For Ga4Tl4Se7S (Pm), the biaxial strain in the (001) plane is varied until the density comes to 6.283 g/cm³ within 0.010 g/cm³. Method: vdW-DF-C09, program: SIESTA 5.4.2. No settings other than 0, +1, +2 and +3 % can be run.

Run 1, at 0 %: 6.358 g/cm³. Result so far: too high. It is known that stretching a crystal usually lowers its density. Accordingly, +1 % was run next and gave 6.284 g/cm³. This is within the tolerance, and the search ends.